The question is at which strain along [100] under uniaxial stress the band gap of SrTiO3 (I4/mcm) reaches 1.893 eV, within 0.010 eV. Calculations with PBEsol in the unnamed code answer it. Only the settings -1, 0, +1 and +2 % are available for runs.

The first run, at 0 %, gives 1.968 eV. The result is too high. A second point is needed to find the direction. At −1 % the value is 1.982 eV. The last change made matters worse. The setting +1 % lies on the other side. It yields 1.921 eV. A straight line through the two latest points reaches the target at roughly +1.9 %. The setting +2 % comes closest. The run there gives 1.867 eV. The settings +1 % and +2 % are neighbours among those available. The target of 1.893 eV lies between their results. Neither result is within the tolerance. The closer of the two is +2 %, with 1.867 eV. A straight line between the two results reaches the target at about +1.5 %.